# Choosing the biaxial strain in the (100) plane for a set minimum direct gap in B3PN2 (Imm2)

At which biaxial strain in the (100) plane does the minimum direct gap of B3PN2 (Imm2) reach 1.592 eV, within 0.020 eV? Calculations with evGW0@r2SCAN in VASP 6.6.1 answer this. The geometries come from an earlier relaxation with PBEsol. Results can be obtained at 0, +1.2, +2.4 and +3.6 % only.

The first run is at 0 % and gives 1.837 eV. The first run used an end setting. Its result is too high. So the remaining candidates all lie on one side. The run at +2.4 % comes next. It yields 1.587 eV. This is within the tolerance of the target. The search ends with two runs in total.